### Finding the biaxial strain in the (0001) plane that gives ZrN (NiAs type) a chosen minimum optical phonon frequency

We want to find the biaxial strain in the (0001) plane at which ZrN (NiAs type) has a minimum optical phonon frequency of 166.33 cm⁻¹, within 1.00 cm⁻¹. To find it, we use calculations with PET-OMAD-S, carried out in UPET. Calculations are available only at the following settings: -3, -1.5, 0, +1.5 and +3 %.

Our starting point is 0 %, which gives 174.42 cm⁻¹. This lies above the target. To learn which way the value moves, we add a run at -1.5 %, and it gives 181.01 cm⁻¹. From a straight line through the two most recent results, the target lies at about +1.8 %. So the next run is at +1.5 %, the nearest available setting. It gives 166.30 cm⁻¹. With this, the target of 166.33 cm⁻¹ is met within the tolerance, and the search is complete.